Ionisation energy of films with (100) faces: search for a target value

Calculations with PBEsol in SIESTA 5.4.2 were made, one candidate at a time, to find which of 9 films with (100) faces had an ionisation energy of 6.38 eV within 0.10 eV. The crystal structures had been relaxed with PBE beforehand.

For each candidate the band gap was known from earlier calculations, as listed in the following table.

```
candidate	crystal structure	film	band gap (eV)
In2TeS(100)	Pmn2_1	8.5 Å	1.112
Al5As2P3(100)	–	8 Å, As at the surface	1.279
Al2Ga3SbN6(100)	–	10 Å, Sb at the surface	2.204
AlGaWO6(100)	P-42_1m	9.2 Å	1.273
SiGeO4(100)	P2_1	8.8 Å	1.190
InCu3O2(100)	P2	4.6 Å	0.869
In5AsP4(100)	Imm2	6.4 Å	0.658
CaMgH4(100)	P2_1/m	11.5 Å	2.432
GeSn(100)	Pmm2	11.0 Å, H-capped	0.318
```

For films with (100) faces, a larger band gap had mostly gone with a higher ionisation energy in earlier results, and this was used to decide which candidate to try.

The search began with SiGeO4(100), which gave 7.07 eV. Being too high, the result pointed to a smaller band gap. In5AsP4(100) (0.658 eV) was calculated next and gave 5.09 eV. Drawing a straight line through the last two results gave a band gap of about 1.005 eV. In2TeS(100), at 1.112 eV, was closest among those left and gave 5.22 eV. No untried candidate was found with a band gap between 1.112 eV and 1.190 eV, the range in which the results and the search rule placed the wanted crystal. The nearest value recorded was 7.07 eV, for SiGeO4(100). The search was closed at that point.